Which of the films with (11-20) faces reaches a target electron affinity

We search among 8 films with (11-20) faces for one with an electron affinity of 3.46 eV within 0.06 eV, computing one candidate at a time with PBE+D3(BJ) in VASP 6.6.1. We first relax all structures with PBEsol and then run the calculations on them. The table below lists the band gap of each candidate from earlier calculations.

| candidate | crystal structure | film | band gap (eV) |
|---|---|---|---|
| InGaZnO4(11-20) | R3m | 8.3 Å | 1.435 |
| Mg2BrCl3(11-20) | P-6m2 | 4.3 Å | 3.662 |
| CdZnS2(11-20) | P3m1 | 3.9 Å | 2.720 |
| CsKBr2(11-20) | P-3m1 | 4.7 Å | 4.353 |
| Ga2InSb2As(11-20) | P3m1 | 4.3 Å | 1.123 |
| Zn3SeS2(11-20) | P3m1 | 3.9 Å | 2.731 |
| GaInSbAs(11-20) | R3m | 8.6 Å | 0.873 |
| AlGa2As3(11-20) | P3m1 | 6.0 Å | 0.229 |

Among films with (11-20) faces, a larger band gap has mostly gone together with a smaller electron affinity in earlier results, and the search makes use of this.

The search opens with AlGa2As3(11-20). Its electron affinity is 4.87 eV. Since the result is too high, we go to a larger band gap: CdZnS2(11-20), at 2.720 eV, gives 3.49 eV. The target is met by CdZnS2(11-20), with 3.49 eV. In total we use two runs.